**ZnCdTe2 (R3m): the biaxial strain in the (0001) plane that gives a wanted strain normal to the plane**

At which biaxial strain in the (0001) plane does the strain normal to the plane of ZnCdTe2 (R3m) reach 0.602 %, within 0.100 %? Calculations with PET-OMat-S in UPET answer this. No setting other than -2, -1, +1 and +2 % can be run.

The run at −2 % comes first and gives 1.233 %. Because a crystal that is stretched in a plane usually gets thinner across it, a result that is too high points to +1 %. That run gives −0.627 %. A linear estimate from the last two runs puts the target at about −1.0 %, so we run the closest setting, −1 %, and get 0.613 %. The target, 0.602 %, is met within tolerance, and the search ends.